The question is at which share of Se replaced by Te the mean nearest-neighbour distance of Ge3PbSe3S (Pm) reaches 2.5903 Å, within 0.0060 Å. Calculations with rev-vdW-DF2 in VASP 6.6.1 answer it. Runs are possible only at the following settings: 0, 33.3, 66.7 and 100 %.

Run 1: 66.7 %. Result: 2.6189 Å. The value is too high. A single run cannot show the direction. So a second run is made at 0 %, giving 2.5612 Å. The last two results define a straight line. It meets the target near 34 %. The next run is at 33.3 %, the nearest available setting, and gives 2.5900 Å. The tolerance is met. The search concludes with three runs in total.